Calculations with PBEsol in the unnamed code locate the pressure that brings the volume per atom of Ti2AlC (P6_3/mmc) to 12.526 Å³, within 0.060 Å³. The computed data cover only the settings 0, 5, 10 and 15 GPa.

At 10 GPa the result is 12.818 Å³.

The result is too high, and because pressure lowers the volume per atom, the correction points toward 15 GPa. The run there gives 12.495 Å³.

The result matches the target of 12.526 Å³ within the tolerance, so the search ends after two runs.